Calculations with VASP at the TPSS level were used to find the biaxial strain in the (001) plane for which the mean nearest-neighbour distance of ZnS (zinc blende) lies within 0.002 Å of 2.351 Å. I could run the calculations only at the following settings: -3, -1.5, 0, +1.5 and +3 %.

At 0 %, the first calculation yielded 2.341 Å.

It is known that stretching a crystal usually moves its atoms apart. Because the current value was too low, this pointed to +1.5 % as the next setting, and the run there gave 2.350 Å. Since this value lies within the tolerance, no further runs were needed, and the search took two runs in total.